### Finding the biaxial strain in the (001) plane that gives CaF2 (rutile) a chosen maximum zone-centre phonon frequency without LO shift

We want the biaxial strain in the (001) plane that brings the maximum zone-centre phonon frequency without LO shift of CaF2 (rutile) to 395.48 cm⁻¹. A deviation of up to 2.00 cm⁻¹ is accepted. The runs use PBE, in VASP 6.6.1. Bear in mind that the runs are limited to 0, +1.2, +2.4 and +3.6 %.

To begin, we take 0 %. This yields 415.71 cm⁻¹. The first setting was the outermost one available. Its value was too high. So the remaining choices all lie on one side. We try +1.2 % next and obtain 405.80 cm⁻¹. On a straight line through the last two results, the target lies at about +2.4 %. At +2.4 %, the nearest available setting, we get 395.15 cm⁻¹. This is within the tolerance, so the search ends.